Looking for the share of Ti replaced by Zr that puts the mean nearest-neighbour distance of TiO (P-62m) at 2.175 Å to within 0.007 Å, using HSE06 calculations in the unnamed code. The available settings are limited to 0, 16.7, 50, 83.3 and 100 %, and the answer must be sought among these.

First run at 16.7 %: 2.047 Å. That is too low, and one run doesn't show which way to go, so we tried 83.3 % next. It gives 2.156 Å. The linear estimate says about 95 %. We ran the nearest available setting, 100 %, and got 2.174 Å. This falls within the tolerance of the target, and the search ends after three runs.

All runs so far, in the order we ran them:

| share replaced (%) | mean nearest-neighbour distance (Å) |
|---|---|
| 16.7 | 2.047 |
| 83.3 | 2.156 |
| 100 | 2.174 |